Searching films that contain yttrium for a target surface energy

This page follows a search among 11 films that contain yttrium for a surface energy of 0.945 J/m², within 0.070 J/m². Each candidate gets its own LDA calculation in the unnamed plane-wave code.

For each candidate, we already know the mean nearest-neighbour distance from previous calculations. The table collects these values.

| candidate | crystal structure | film | mean nearest-neighbour distance (Å) |
|---|---|---|---|
| LaYO3(001) | C2/m | 17.2 Å | 2.250 |
| YB6(111) | Pm-3m | 11.7 Å | 1.782 |
| La2YScO6(010) | Cm | 7.5 Å | 2.101 |
| YBiTeO2(100) | I4mm | 3.9 Å | 2.288 |
| Y4Te4SeS(100) | Imm2 | 8.9 Å | 2.792 |
| YP(001) | rock salt | 11.2 Å | 2.743 |
| Y2ScInN4(11-20) | R-3m | 5.0 Å | 2.155 |
| YTaC2(10-10) | R-3m | 5.6 Å | 2.089 |
| YSc2In2N5(010) | Imm2 | 4.6 Å | 2.212 |
| YIr2Si2(100) | I4/mmm | 10.0 Å | 2.475 |
| NaYAsBr(11-20) | R3m | 16.5 Å | 2.779 |

We choose candidates using a trend from earlier results for films that contain yttrium: where the mean nearest-neighbour distance is larger, the surface energy is mostly lower.

We start with La2YScO6(010), which gives 1.046 J/m². Too high, so we pick Y2ScInN4(11-20), with a larger mean nearest-neighbour distance of 2.155 Å, and get 2.589 J/m². The result for Y2ScInN4(11-20) moves away from the target, against the rule of thumb, so the mean nearest-neighbour distance does not decide everything. Since the value is too high, we try YP(001), which has a larger mean nearest-neighbour distance (2.743 Å). It gives 0.936 J/m². This crystal matches the target of 0.945 J/m², and the search ends.